Among 12 crystals of space group Pmn2_1, a crystal is sought whose density of states near the Fermi level is 0.45 states/eV per atom, within 0.02 states/eV per atom. Each candidate is calculated in turn with LDA, using Quantum ESPRESSO. Before these calculations, the structures were relaxed with PBEsol, which is not the method used here. The table below gives the known mean atomic mass of every candidate.

| candidate | mean atomic mass (u) |
|---|---|
| PdPtSn2 | 134.73 |
| NiPdGe2 | 77.59 |
| CoNiB2 | 34.81 |
| TiNiSi2 | 40.68 |
| PdIrSiGe | 99.84 |
| CrCS | 32.02 |
| ScTaAl2 | 69.97 |
| PtIrSiGe | 122.00 |
| NiIrSiGe | 87.91 |
| FeCoB2 | 34.10 |
| TiNiGe2 | 62.95 |
| CoPdB2 | 46.74 |

Earlier results for crystals of space group Pmn2_1 show that those with a higher mean atomic mass mostly have a lower density of states near the Fermi level. This guides the choice of candidates.

First, NiIrSiGe is calculated, giving 0.19 states/eV per atom. The result falls short of the target, so the search turns to a lower mean atomic mass. With TiNiSi2, whose mean atomic mass is 40.68 u, the value is 0.37 states/eV per atom. This is too low, so a crystal with a lower mean atomic mass is taken next: CrCS, whose mean atomic mass is 32.02 u. It gives 0.64 states/eV per atom. The last two results, joined by a straight line, point to a mean atomic mass near 38.11 u. The closest remaining candidate, CoNiB2 (34.81 u), gives 0.45 states/eV per atom. This crystal is the one sought, and the search ends here.